Which of 14 crystals of two elements has a basal-plane product of resistivity and mean free path of 12.99 ×10⁻¹⁶ Ω m², within 0.40 ×10⁻¹⁶ Ω m²? I calculate the basal-plane product of resistivity and mean free path candidate by candidate with PBEsol in the unnamed code. From earlier calculations I already have the volume per atom for every candidate:

| candidate | volume per atom (Å³) |
|---|---|
| TiIn2 (I4/mmm) | 20.6 |
| Pt2Ge (I4/mmm) | 16.4 |
| NbTe2 (CdI2 type) | 25.5 |
| TaNb3 (P4/mmm) | 17.6 |
| Ta2Re3 (R-3m) | 15.7 |
| Ni3Sn (I4/mmm) | 12.4 |
| NbCu (I4_1/amd) | 14.6 |
| Ga2Ge (I4/mcm) | 18.9 |
| AlAg (I4_1/amd) | 16.2 |
| TaB2 (P6/mmm) | 9.0 |
| Na2Li (I4/mcm) | 31.7 |
| SrPd5 (P6/mmm) | 18.1 |
| Cu2Sn (P4/nmm) | 15.4 |
| TaMo3 (P4/mmm) | 15.8 |

Among crystals of two elements, a larger volume per atom has mostly gone with a larger basal-plane product of resistivity and mean free path in earlier results. I let this guide my choice.

Run 1: SrPd5, with a basal-plane product of resistivity and mean free path of 12.21 ×10⁻¹⁶ Ω m². Since the result falls short of the target, I choose Ga2Ge, with a larger volume per atom of 18.9 Å³. It yields 9.01 ×10⁻¹⁶ Ω m². The result for Ga2Ge moved away from the target, against the rule of thumb. The volume per atom is clearly not all that counts. I continue the search. With the result below the target, I go to a larger volume per atom and calculate NbTe2 (25.5 Å³). It gives 12.71 ×10⁻¹⁶ Ω m². The calculation for NbTe2 gives 12.71 ×10⁻¹⁶ Ω m², which meets the target of 12.99 ×10⁻¹⁶ Ω m². The search is finished after three runs.